## A prescribed density for Mg2Hg2Te3Se (Pmm2) and the share of Hg replaced by Zn required to reach it

It is asked at which share of Hg replaced by Zn the density of Mg2Hg2Te3Se (Pmm2) reaches 4.73 g/cm³, within 0.06 g/cm³. The question is answered by calculations with MACE-MPA-0 in MACE. The settings open to calculation are restricted to 0, 25, 50, 75 and 100 %.

A value of 5.28 g/cm³ results from the first run, at 25 %.

The result lies above the target, and one run does not indicate the direction of change. A second run is therefore made at 75 %, giving 4.70 g/cm³.

This value lies within the tolerance of the target, so the search is concluded after two runs.